## Volume per atom of CoPd (P3m1) as a function of biaxial strain in the (11-20) plane

Which biaxial strain in the (11-20) plane brings the volume per atom of CoPd (P3m1) to 13.21 Å³? We accept results within 0.02 Å³. Each run is done with LAMMPS at the MEAM level. Runs are only possible at -1, 0, +1 and +2 %.

We start at 0 %. The result is 13.07 Å³.
The search stands at a value that is too low. It is known that stretching a crystal usually gives it more volume. Following that, the next setting is +1 %. It gives 13.21 Å³.
That is within the tolerance of the target. The search ends here.